### Volume per atom required for a chosen pressure in Fe (diamond)

We looked for the volume per atom that brings the pressure of Fe (diamond) to −8 GPa (tolerance 2 GPa), calculating with r2SCAN in VASP 6.6.1. Calculations can only be run at the following settings: 12.256, 13.928, 14.484, 15.042 and 15.599 Å³.

A first calculation at 12.256 Å³ yields 27 GPa. A smaller volume means a higher pressure, as is well established. With the value too high, the search moves to 14.484 Å³ and obtains −7 GPa. This is close enough to −8 GPa, and the search ends after two runs.